## Finding the strain along [11-20] under uniaxial stress that gives KAsF6 (R-3) a chosen volume per atom

At which strain along [11-20] under uniaxial stress does the volume per atom of KAsF6 (R-3) come to 15.670 Å³, within 0.020 Å³? This is answered with PBE in CP2K. The calculations cover only the settings -3, -1.5, 0, +1.5 and +3 %.

At -3 %, the first run gives 15.508 Å³. The result so far is too low. Since stretching a crystal usually gives it more volume, the next setting is 0 %. It gives 15.676 Å³. This meets the target of 15.670 Å³ within the tolerance. The search is complete.